This search runs through 14 crystals with the half-Heusler structure, one PET-MAD-S 1.6 calculation in UPET 0.3.1 at a time, until a lattice parameter a of 6.65 Å, within 0.07 Å, turns up. The following table gives the known mean atomic mass of each candidate.

| candidate | mean atomic mass (u) |
|---|---|
| InAgAu | 140 |
| ZrNiSn | 90 |
| LiInSn | 80 |
| TiPdSn | 91 |
| InAgSn | 114 |
| KInSn | 91 |
| HfPtGe | 149 |
| HfNF | 70 |
| SnNF | 51 |
| TiPtGe | 105 |
| ZnNiSb | 82 |
| ZnAgP | 68 |
| MgHF | 15 |
| ScAuSn | 120 |

Earlier results for crystals with the half-Heusler structure show that those with a higher mean atomic mass mostly have a larger lattice parameter a as well. This trend guides the choice of candidates.

1. The first candidate is KInSn, and its lattice parameter a comes out at 7.39 Å.
2. Since the value lies above the target, we choose SnNF for its lower mean atomic mass, 51 u. Its result is 5.21 Å.
3. A linear estimate from the last two results points to a mean atomic mass near 77 u. The closest candidate left is LiInSn, at 80 u, which yields 6.69 Å.

With that, the search finds its crystal and ends.